**Data on Sb2AsTe2 (C2/m): share of Te replaced by Se and the resulting mean nearest-neighbour distance**

Runs with rev-vdW-DF2 in VASP 6.6.1 are used to find the share of Te replaced by Se at which Sb2AsTe2 (C2/m) has a mean nearest-neighbour distance of 2.61 Å, to within 0.01 Å. Calculations are available only at the following settings: 0, 25, 50, 75 and 100 %.

Starting at 25 %, the result is 2.74 Å. The value is too high. As a single run gives no direction, a second is made at 75 %, giving 2.66 Å. Continuing in the same direction, the next run is made at 100 %, and gives 2.61 Å. That is close enough to 2.61 Å, and no further runs are made. In total three runs were needed.